For HfO2 (P4_2/nmc), the thickness of a film with (100) faces was sought at which the electron affinity equals 1.42 eV to within 0.01 eV, using GPAW 26.7.0 with PBE0@PBE. These calculations start from structures relaxed with a different method, PBE. Only the settings 5.4, 7.2, 9 and 10.8 Å can be used for the runs.

An initial calculation at 7.2 Å resulted in 1.22 eV. The value falls short of the target, and with a single point the direction of change is unknown. A second calculation at 9 Å gave 1.15 eV. As the value moved away from the target, a setting on the opposite side, 5.4 Å, was tried next, yielding 1.42 eV. This is within the tolerance of the target, and the search was ended after three runs.